The aim is to find the biaxial strain in the (110) plane at which ZrO2 (P4_2/nmc) attains a strain normal to the plane of −0.381 % (tolerance 0.080 %). Calculations with PBEsol in VASP are used to answer this. Calculations are available only at the following settings: -2, -1, +1 and +2 %.

The run at +2 % returns −0.842 %.

At this stage the result is too low. It is known that a crystal that is stretched in a plane usually gets thinner across it. The search therefore moves to −1 %, where the value is 0.413 %.

On a linear estimate from the last two runs, about +0.9 % is required. The run at +1 %, closest to this, gives −0.419 %.

This meets the target within the tolerance. The search concludes after three runs.